I want to know at which pressure the volume per atom of MgZnO2 (R3m) reaches 12.026 Å³, within 0.050 Å³. I answer this with PET-OMat-S calculations in UPET 0.3.1. The available runs cover 0, 3, 6 and 12 GPa and nothing in between.

The first run, at 0 GPa, gives 12.313 Å³. At this point the value was too high, and it is known that pressure lowers the volume per atom. Following that, I tried 6 GPa, which gave 11.768 Å³. A straight line through the last two runs reaches the target at about 3.2 GPa. The nearest setting available is 3 GPa, which gives 12.024 Å³. This result meets the target within the tolerance, and three runs were enough.